Calculations with PBE in VASP determine at which strain along [110] under uniaxial stress the density of Ba2YTaO6 (Fm-3m) reaches 6.96 g/cm³ within 0.01 g/cm³. Computations were restricted to -2, -1, 0, +1 and +2 %.

The first run, at +1 %, gives 6.87 g/cm³. -1 % is chosen next because the value is too low and stretching a crystal usually lowers its density. It gives 6.93 g/cm³. A linear estimate from the last two runs puts the target at about -2.0 %. The nearest setting available is -2 %, which gives 6.96 g/cm³. This is within tolerance of the target, and the search ends.